Calculations with PBE in VASP 6.6.1 are used to find at which biaxial strain in the (0001) plane the strain normal to the plane of Si13Ge (R3m) equals 0.42 %, within 0.08 %. Calculations are available only at -2, -1, +1 and +2 %.

A first run at -2 % yields 0.84 %. The value found up to this point is too high. A crystal that is stretched in a plane usually gets thinner across it, so the search moves to -1 %, where the result is 0.41 %.

This meets the target of 0.42 % within the tolerance, which ends the search. By interpolation between the runs, the setting for exactly 0.42 % is about -1.02 %.